# Target volume per atom among crystals that contain rubidium

The volume per atom was to come to 17.59 Å³, within 0.90 Å³, for one of 10 crystals that contain rubidium. The candidates were calculated singly with PBE in VASP 6.6.1.

The candidates, with their mean atomic mass as already known:

```
candidate                   mean atomic mass (u)
Rb2Pb2H5Br (P4/mmm)                        67.03
Rb2La2Sb2O (Imm2)                         101.18
Rb2ZrCl6 (Fm-3m)                           52.76
Rb2Mn5As4 (Cmcm)                           67.76
Rb2S (antifluorite)                        67.67
RbK5NiBi5 (Pmmn)                          115.38
RbKMg4As2S2 (C222)                         43.58
RbPbCl3 (cubic perovskite)                 79.80
RbScO2 (P6_3/mmc)                          40.61
RbInSiO4 (P6_3)                            41.77
```

Previous results for crystals that contain rubidium indicated that the volume per atom mostly rose with the mean atomic mass, those with a higher mean atomic mass having a larger volume per atom. The search followed this.

1. For Rb2Mn5As4, the first candidate, the volume per atom came out as 21.89 Å³.
2. The result was too high. Next came Rb2ZrCl6, with a lower mean atomic mass of 52.76 u, which gave 31.62 Å³.
3. With Rb2ZrCl6, the result moved away from the target despite its mean atomic mass. The rule of thumb did not hold here, and the search went on. Since the value exceeded the target, RbScO2, with its lower mean atomic mass of 40.61 u, was taken next, giving 15.05 Å³.
4. Drawing a straight line through the last two results gave a mean atomic mass of about 42.47 u. RbInSiO4, at 41.77 u, was closest among those left and gave 17.97 Å³.

This was the crystal that was sought, and the search stopped after four runs.